The question was at which thickness of a film with (11-20) faces the minimum direct gap of InCuO2 (R-3m) came to 0.386 eV, within 0.002 eV. This was answered by PBEsol calculations in VASP. We could run the calculations at 5, 6.6, 8.3 and 9.9 Å, and at no other settings.

Run 1 was made at 8.3 Å and gave 0.299 eV. Too low. With only one point the direction was not known, so a second run followed at 5 Å, giving 0.391 eV. Since the target fell between the runs at 5 Å and 8.3 Å, a run at 6.6 Å was made next. Result: 0.387 eV. That met the target within the tolerance. The search was closed after three runs.

Each run described above is listed here in the order it was done.

| thickness (Å) | minimum direct gap (eV) |
|---|---|
| 8.3 | 0.299 |
| 5 | 0.391 |
| 6.6 | 0.387 |